We look for a crystal with a Debye temperature of 311.7 K, allowing 10.0 K. There are 11 candidates, all crystals of space group C2/m. The calculations use SevenNet-0 in SevenNet, one candidate at a time. We already have the mean nearest-neighbour distance of each candidate from earlier calculations. They are listed below.

```json
[
  {"candidate": "Bi4PIO4", "mean nearest-neighbour distance (Å)": 2.4649},
  {"candidate": "Hf2TaWC4", "mean nearest-neighbour distance (Å)": 2.2376},
  {"candidate": "Fe3Ni4", "mean nearest-neighbour distance (Å)": 2.4126},
  {"candidate": "Al5Co2Rh3", "mean nearest-neighbour distance (Å)": 2.5162},
  {"candidate": "Ni2PtRh2Ru", "mean nearest-neighbour distance (Å)": 2.6157},
  {"candidate": "ScGaO3", "mean nearest-neighbour distance (Å)": 1.9070},
  {"candidate": "Mn2NiIr", "mean nearest-neighbour distance (Å)": 2.4781},
  {"candidate": "MgGeO3", "mean nearest-neighbour distance (Å)": 1.8183},
  {"candidate": "NaBiO3", "mean nearest-neighbour distance (Å)": 2.2083},
  {"candidate": "Bi4AsIO4", "mean nearest-neighbour distance (Å)": 2.4763},
  {"candidate": "Bi4SbIO4", "mean nearest-neighbour distance (Å)": 2.5072}
]
```

The rule for crystals of space group C2/m is simple. A larger mean nearest-neighbour distance mostly comes with a lower Debye temperature. So mean nearest-neighbour distance guides the search.

The calculation for Bi4PIO4 comes first. It gives a Debye temperature of 220.6 K. The value is too low. A smaller mean nearest-neighbour distance should help, so we try Hf2TaWC4 (2.2376 Å). It gives 415.8 K. The last two results give a straight line. The target lies at a mean nearest-neighbour distance of about 2.3588 Å. Of the candidates left, Fe3Ni4 is closest (2.4126 Å). It gives 318.1 K. This crystal fits. The search stops here.